Among 9 crystals that contain aluminium, one with a band gap within 0.1 eV of 1.5 eV is sought. Calculations with HSE06 in VASP are run for one candidate at a time. Listed below is the formation energy of the candidates, as found in earlier calculations.

```
candidate,structure,formation energy (eV/atom)
AlCuO2,R-3m,-2.23
LaLuAl2O6,P-3m1,-3.29
Al5Ga3Sb4As4,Cm,-0.21
ZnAlSeN,R3m,-0.66
AlGaSe2,I4/mcm,-0.71
Al5Sb3Te3,Pmm2,-0.41
NaAlTe2,I-42d,-0.82
ZnAlNO,Pca2_1,-1.61
Nb6AlSn,Pm-3,-0.26
```

Among crystals that contain aluminium, a higher formation energy has mostly gone with a smaller band gap in earlier results, and the search uses this as a guide.

First in line is ZnAlNO, with a band gap of 3.7 eV. Since the value is above the target, a candidate with a higher formation energy is chosen: Al5Sb3Te3, at −0.41 eV/atom. Its result is 1.5 eV. This is the crystal that was looked for, so the search ends here.